### Mean nearest-neighbour distance screening of crystals that contain platinum against a target value

The aim is to find which of 13 crystals that contain platinum has a mean nearest-neighbour distance of 2.347 Å, to within 0.010 Å. The mean nearest-neighbour distance is calculated for one candidate at a time with PET-OMat-S in UPET.

The candidates, with their previously known mean atomic masses, are these:

```json
[
  {"candidate": "CuPt", "structure": "R-3m", "mean atomic mass (u)": 129},
  {"candidate": "CdPt5As", "structure": "P4/mmm", "mean atomic mass (u)": 166},
  {"candidate": "Ni3Pt", "structure": "C2/c", "mean atomic mass (u)": 93},
  {"candidate": "Zr2PtSnS8", "structure": "C2/c", "mean atomic mass (u)": 63},
  {"candidate": "MnNi4Pd2Pt", "structure": "P4mm", "mean atomic mass (u)": 87},
  {"candidate": "Ni2Pt", "structure": "CdI2 type", "mean atomic mass (u)": 104},
  {"candidate": "PtReTe2S2", "structure": "Imm2", "mean atomic mass (u)": 117},
  {"candidate": "FePt9", "structure": "P-6m2", "mean atomic mass (u)": 181},
  {"candidate": "Pt3IrGe4", "structure": "Pm", "mean atomic mass (u)": 133},
  {"candidate": "CoNiPd2Pt2", "structure": "P2_1/m", "mean atomic mass (u)": 120},
  {"candidate": "Mn2Co3Pt3", "structure": "Pmm2", "mean atomic mass (u)": 109},
  {"candidate": "Ag2Pt2WMo3", "structure": "Pmm2", "mean atomic mass (u)": 135},
  {"candidate": "CoPtRuSi6", "structure": "Imm2", "mean atomic mass (u)": 58}
]
```

For crystals that contain platinum, previous results indicate that the mean nearest-neighbour distance is mostly larger where the mean atomic mass is higher, and the search makes use of this.

1. The search starts with CdPt5As, which gives 2.628 Å.
2. This is too high, so a crystal with a lower mean atomic mass comes next: MnNi4Pd2Pt, whose mean atomic mass is 87 u. It gives 2.560 Å.
3. Since the result is above the target, CoPtRuSi6 is chosen next for its lower mean atomic mass of 58 u. Its result is 2.349 Å.

The result is within tolerance of the target, which identifies this as the crystal sought.